Which of 12 films with (100) faces has an ionisation energy of 4.8 eV, within 0.1 eV? The ionisation energy was calculated for one candidate at a time with PBE in Quantum ESPRESSO 7.5.

Earlier calculations provide the band gap for every candidate, as given in the following table.

| candidate | crystal structure | film | band gap (eV) |
|---|---|---|---|
| TiGeO4(100) | P-42_1m | 6.8 Å | 2.3 |
| Ga5Sb4As(100) | I-4m2 | 4.3 Å | 0.7 |
| TaNbO5(100) | Pmn2_1 | 5.8 Å | 2.3 |
| GeO2(100) | rutile | 4.5 Å | 2.5 |
| AlInO3(100) | C2/m | 19.2 Å | 2.4 |
| Ga2In3As2P3(100) | Imm2 | 8.3 Å | 1.0 |
| VAlO4(100) | I-4m2 | 7.4 Å | 1.3 |
| CaMgH4(100) | P2_1/m | 17.3 Å | 2.5 |
| Al4GaP5(100) | I-4 | 17.4 Å | 0.9 |
| BaSrZr2O6(100) | I-42m | 11.8 Å | 3.5 |
| BeO(100) | P4_2/mnm | 9.3 Å | 5.7 |
| Sc5AlN6(100) | C2/m | 9.4 Å | 0.7 |

Earlier results for films with (100) faces show that those with a larger band gap mostly have a higher ionisation energy. This tendency guides the choice of the next candidate.

1. The value obtained for TiGeO4(100), the starting candidate, is 7.9 eV.
2. The next candidate is Ga5Sb4As(100), selected for its smaller band gap of 0.7 eV, since the previous value was too high. Its result is 4.8 eV.

This crystal meets the target within the tolerance and is the one sought.